We have 15 crystals that contain palladium and want one with a transverse speed of sound of 1.394 km/s, allowing 0.040 km/s. Calculations with EAM in LAMMPS 22 Jul 2025 are made for one candidate at a time.

We start from values of mean nearest-neighbour distance that were already calculated for every candidate:

| candidate | structure | mean nearest-neighbour distance (Å) |
|---|---|---|
| Au3Pd | Cu3Au type | 2.8513 |
| Fe2Ni3Pd2Pt | Pmm2 | 2.5492 |
| Co2Ni2Cu3Pd | Pmm2 | 2.5166 |
| Fe2Pd | P-6m2 | 2.5957 |
| Pd5Pt3Mo4 | C2 | 2.7718 |
| Fe3NiPdPt | P3m1 | 2.4437 |
| Fe6CoNi2Pd2Pt | Cm | 2.5389 |
| PdPt3 | Pmmm | 2.7530 |
| Co7Pd6Pt | P4/mmm | 2.6322 |
| Co3Ni2Pd | P3m1 | 2.5042 |
| AgPd | P4/mmm | 2.7949 |
| AgAuPd2 | Pmm2 | 2.7911 |
| Fe2Ni5Pd | I4/mmm | 2.5479 |
| Cu4AuPd3 | Pmm2 | 2.6442 |
| Ni2PdPt | R3m | 2.5429 |

Earlier results for crystals that contain palladium show that those with a larger mean nearest-neighbour distance mostly have a lower transverse speed of sound. We use this to guide the choice. Our first candidate, AgAuPd2, has a transverse speed of sound of 1.704 km/s. Since we are above the target, we choose a crystal with a larger mean nearest-neighbour distance. Au3Pd, at 2.8513 Å, gives 1.379 km/s. That is close enough to the target of 1.394 km/s, so this crystal is our answer.